Calculations (PBEsol, VASP) are used to find at which pressure the lattice parameter a of NaBi (P4/mmm) equals 3.3607 Å, to within 0.0020 Å. Runs are possible only at the following settings: 0, 0.5, 1 and 1.5 GPa.

A first run at 0 GPa gives 3.3997 Å. Result so far: too high. It is known that pressure usually shortens the lattice parameters. Accordingly, 1 GPa was run next and gave 3.3738 Å. The linear estimate is about 1.51 GPa. Nearest setting: 1.5 GPa. Result: 3.3617 Å. This meets the target of 3.3607 Å within the tolerance. No further runs were made.

The runs are summarised in the following table, in order of execution.

| pressure (GPa) | a (Å) |
|---|---|
| 0 | 3.3997 |
| 1 | 3.3738 |
| 1.5 | 3.3617 |